### Search over biaxial strain in the (001) plane for a target volume per atom in AlHO2 (Pmn2_1)

The question was at which biaxial strain in the (001) plane the volume per atom of AlHO2 (Pmn2_1) reaches 7.5 Å³, within 0.1 Å³. We answered it with PBE+D3(BJ) calculations in GPAW 26.7.0. Only the settings -1.5, 0, +1.5 and +3 % were available for the runs.

The search began at 0 %. The result was 7.2 Å³.

Because stretching a crystal usually gives it more volume and the last result was too low, the next setting followed directly: +3 %. Its run gave 7.5 Å³.

That result met the target of 7.5 Å³, and no further runs were made.